Target density of states near the Fermi level within a set of crystals of space group I4/mmm

The task is to find, among 10 crystals of space group I4/mmm, one with a density of states near the Fermi level of 0.43 states/eV per atom within 0.03 states/eV per atom. The density of states near the Fermi level is calculated with PBEsol in SIESTA, candidate by candidate. All calculations use structures relaxed with r2SCAN. For guidance, the table gives the mean atomic mass of every candidate, already known.

| candidate | mean atomic mass (u) |
|---|---|
| ZrHf3C2N2 | 84.84 |
| Y2NiO4 | 42.93 |
| LaCo2B2 | 55.68 |
| La2NiO4 | 57.22 |
| Ta3Nb2 | 145.73 |
| TlNi2S2 | 77.18 |
| LuOs2Si2 | 122.32 |
| Cu2AgAu | 107.98 |
| Al2NiPt | 76.93 |
| Sc2NiO4 | 30.37 |

Earlier results show that for crystals of space group I4/mmm the mean atomic mass and the density of states near the Fermi level mostly rise together: a higher mean atomic mass, a higher density of states near the Fermi level. The choice follows this rule.

Run 1, TlNi2S2: 0.90 states/eV per atom. This is too high, so next is a crystal with a lower mean atomic mass: Y2NiO4, with 42.93 u. It gives 0.22 states/eV per atom. Linear estimate from the last two results: mean atomic mass about 53.51 u. Nearest remaining: LaCo2B2, with 55.68 u, giving 0.45 states/eV per atom. The target of 0.43 states/eV per atom is met, and the search ends with this crystal.